Among 11 crystals of space group Imma, the task is to identify a crystal whose density equals 5.272 g/cm³ within 0.300 g/cm³. Each candidate in turn is calculated with r2SCAN in VASP. The following table gives the mean atomic mass of each candidate, which is known beforehand.

| candidate | mean atomic mass (u) |
|---|---|
| PdPbS2 | 94 |
| YFeCo | 68 |
| Ca3SiS | 36 |
| ZrVW | 109 |
| ZrTaW | 152 |
| CaMgHN | 20 |
| ZrNbW | 123 |
| TiCoCu | 57 |
| Cd3SnTe4 | 121 |
| BaYO3 | 55 |
| BaHfSn2O7 | 60 |

The choice was guided by a trend seen in earlier results for crystals of space group Imma, namely that a higher mean atomic mass mostly comes with a higher density. The first candidate is ZrTaW, and its density comes out as 13.050 g/cm³. Since the result lies above the target, the next candidate should have a lower mean atomic mass. This is BaYO3, with 55 u, and its calculation gives 5.422 g/cm³. This crystal is therefore the one that was sought, found after two runs.